At which biaxial strain in the (010) plane does the density of Ti2NbGe6 (C222) hit 7.321 g/cm³, within 0.020 g/cm³? We find out by running PET-OMat-S calculations in UPET 0.3.1. We can run the calculations at -3, -2, -1 and 0 % and at no other settings.

Our first run is at 0 %. It comes out at 7.078 g/cm³.

So far the result is too low. We know that stretching a crystal usually lowers its density, so that points to -2 % as the next setting. It gives 7.277 g/cm³.

Right direction, not enough distance. The next run is further on, at -3 %, and gives 7.371 g/cm³.

This one does not converge on a setting. The target, 7.321 g/cm³, lies between what -3 % and -2 % give, and both are outside the tolerance. -2 % comes closest with 7.277 g/cm³. Linear interpolation suggests about -2.5 % would hit it.

Here is the full list of runs described above, in order:

| strain (%) | density (g/cm³) |
|---|---|
| 0 | 7.078 |
| -2 | 7.277 |
| -3 | 7.371 |